We search for the biaxial strain in the (11-20) plane at which the mean nearest-neighbour distance of GaAs (wurtzite) equals 2.461 Å within 0.003 Å, using bond-order in LAMMPS. Runs can only be done at -3, -1.5, 0, +1.5 and +3 %. Nothing in between is available.

Starting at 0 %, the calculation returns 2.453 Å. We know that stretching a crystal usually moves its atoms apart. With the value so far too low, the next setting to try is +3 %. It gives 2.469 Å. A straight line through the last two runs reaches the target at about +1.5 %. The nearest available setting is +1.5 %, which gives 2.461 Å. This lies within the tolerance, and the search ends.